Which of these 15 crystals that contain sodium has a band gap on the k-point mesh of 3.34 eV, within 0.10 eV? I answered this with PBE+U calculations in VASP, one candidate after another. A gap below 0.1 eV counts as zero. Earlier calculations give the following formation energy for the candidates:

```
candidate     structure  formation energy (eV/atom)
RbNa7Fe2O6         C2/m                       −1.54
Na2FeGeO4        Pmn2_1                       −1.97
Na2Ni2Si2O7        Ama2                       −2.36
Na3Mn2IrO6         C2/m                       −1.78
Na4FeF7           F-43m                       −2.79
Na2Mn3InO8         R-3m                       −1.92
NaCr3O6              Cc                       −2.10
Na4Ti3Cr2O12         P1                       −2.67
Na2VTeO6             R3                       −2.08
NaLiCrF5            P-1                       −3.13
NaTl2NiF6         Fm-3m                       −2.24
NaCoAs3O9            Cc                       −1.67
CsNa7Ni2O6         C2/m                       −1.37
Na3TaMn2O6         Fddd                       −2.41
Na10GdSn12        I-43m                       −0.27
```

Earlier results for crystals that contain sodium show that those with a higher formation energy mostly have a smaller band gap on the k-point mesh. I use this to guide the choice.

The first candidate is Na4FeF7, and its band gap on the k-point mesh comes out as 4.25 eV. The result is too high. Next is Na2Ni2Si2O7, whose formation energy is higher at −2.36 eV/atom, and it gives 3.40 eV. This is the crystal I was looking for.